The task is to find, among 12 crystals that contain aluminium, one whose band gap is 1.141 eV to within 0.200 eV. Each candidate is calculated in turn with G0W0@PBE in VASP. The atomic positions and cell shapes come from an earlier relaxation with PBEsol. We already know the mean atomic mass of all candidates:

```
candidate      structure  mean atomic mass (u)
HfAl2PbO6         P4/mmm                 53.56
Al2InSbP2           P3m1                 58.75
KNaAlGaTe4          I222                 83.65
Sc2AlN3             Immm                 26.49
AlIn3As2P2          Fmm2                 72.90
Al3InAs2P2         P-4m2                 50.94
InAlN2              R-3m                 42.45
ZrZnAl2N4             Pm                 33.32
ZrAl2PbO6         P4/mmm                 44.84
Al2TlAgF8         I4/mmm                 43.18
AlB3N4              P3m1                 14.43
Al2GaInSb2As2       Fmm2                 78.98
```

Since earlier results for crystals that contain aluminium show the band gap mostly falling as the mean atomic mass rises, we choose candidates with this in mind.

The first candidate is InAlN2, and its band gap comes out as 2.913 eV.

We are above the target, so we move to AlIn3As2P2, with a higher mean atomic mass of 72.90 u. Its result is 1.189 eV.

Since this crystal meets the target, the search is finished after two runs.